## Which of the crystals of two elements comes closest to a target effective hole mass

To find a crystal among 13 crystals of two elements with an effective hole mass of 0.52 mₑ (within 0.02 mₑ), I calculated candidates one at a time using PW91 in GPAW.

For each candidate, the minimum direct gap is available from earlier calculations:

| candidate | minimum direct gap (eV) |
|---|---|
| GaP (zinc blende) | 1.448 |
| ZrO2 (fluorite) | 3.784 |
| ZnTe (zinc blende) | 1.091 |
| AlN (rock salt) | 5.391 |
| HfO2 (fluorite) | 3.760 |
| ZnSe (zinc blende) | 1.145 |
| BN (zinc blende) | 8.827 |
| MgTe (wurtzite) | 2.401 |
| TiO2 (fluorite) | 1.806 |
| ZnS (zinc blende) | 1.995 |
| MgSe (wurtzite) | 2.570 |
| Al4C3 (R-3m) | 2.043 |
| MgO (wurtzite) | 3.465 |

For crystals of two elements, earlier results suggest that a larger minimum direct gap usually comes with a larger effective hole mass, so the choice follows that trend.

I began with AlN and got an effective hole mass of 0.58 mₑ. That is too high, so a crystal with a smaller minimum direct gap comes next: HfO2, whose minimum direct gap is 3.760 eV. It gives 0.73 mₑ. Here HfO2 breaks the rule of thumb, moving away from the target, so more than minimum direct gap matters. With the last result too high, ZnS follows (minimum direct gap 1.995 eV, which is smaller), and it gives 0.36 mₑ. From a linear estimate, the target should be near a minimum direct gap of 2.758 eV. Among the remaining crystals, MgSe (2.570 eV) is closest and gives 0.51 mₑ. It falls within the tolerance, so the crystal has been found.